We search 10 crystals of space group R-3m that contain germanium for one with a minimum direct gap of 0.8 eV, allowing 0.1 eV either way. Each candidate is calculated on its own, with LDA in CP2K 2026.2.

Each candidate's mean nearest-neighbour distance is known from earlier calculations, as shown in this table:

```
candidate  mean nearest-neighbour distance (Å)
Si3Ge2                                    2.36
GeBi2Te4                                  3.01
Ge2Pb3Te5                                 3.05
MgGeN2                                    2.06
Mg4SiGe                                   2.73
Si4Ge                                     2.34
ZnGeN2                                    2.06
SiGe5N8                                   1.89
RbKGe2O3                                  2.14
GeBiSbTe4                                 2.99
```

We can use a trend seen in earlier results for crystals of space group R-3m that contain germanium. Those with a larger mean nearest-neighbour distance mostly have a smaller minimum direct gap, which tells us where to look.

For GeBi2Te4, the first one we try, the minimum direct gap is 0.4 eV.

Since the result is too low, the next candidate should have a smaller mean nearest-neighbour distance. We take Mg4SiGe (2.73 Å) and get 0.8 eV.

This crystal meets the target of 0.8 eV, so no more candidates need to be checked. In total the search took two runs.